Calculations with LDA, run in VASP 6.6.1, are used here to find which of 9 crystals of the CsCl type has an elastic constant C12 of 158.55 GPa, within a tolerance of 5.00 GPa, testing one candidate at a time.

Here is the mean nearest-neighbour distance for each candidate, as found in earlier calculations.

| candidate | mean nearest-neighbour distance (Å) |
|---|---|
| VMo | 2.6117 |
| MgHg | 2.9398 |
| ZnAg | 2.6675 |
| SrHg | 3.3433 |
| AlRu | 2.5621 |
| YRh | 2.9040 |
| VMn | 2.4352 |
| CaHg | 3.1715 |
| CdAg | 2.8321 |

For crystals of the CsCl type, earlier results suggest a useful rule: where the mean nearest-neighbour distance is larger, the elastic constant C12 is mostly lower. This helps decide which candidate to try. We start with AlRu. Its elastic constant C12 is 171.08 GPa. Too high, so we move to a larger mean nearest-neighbour distance. The choice is VMo, whose mean nearest-neighbour distance is 2.6117 Å, and its result is 165.57 GPa. To bring the value down toward the target, we take ZnAg, with a larger mean nearest-neighbour distance of 2.6675 Å. Its result is 128.41 GPa. So the search ends without finding the crystal it was looking for. Taken together, the earlier results and the search rule narrow the mean nearest-neighbour distance down to between 2.6117 Å and 2.6675 Å, a window that none of the remaining candidates enters. The nearest approach to the target of 158.55 GPa was made by VMo, with 165.57 GPa.